### Finding the share of In replaced by Sc that gives InAlN2 (P3m1) a chosen volume per atom

At which share of In replaced by Sc does the volume per atom of InAlN2 (P3m1) come to 12.5 Å³, within 0.1 Å³? The following runs with PET-OMat-S in UPET 0.3.1 settle this. The available settings are 0, 33.3, 66.7 and 100 %. Calculations at any other setting cannot be requested.

At 66.7 %, the first calculation gives 12.8 Å³. The result lies above the target. A second run at 33.3 % is needed to find the direction, and it gives 13.0 Å³.

Since the last step went the wrong way, we switch to 100 % and get 12.6 Å³. With that, the target is reached within the tolerance and the workflow stops.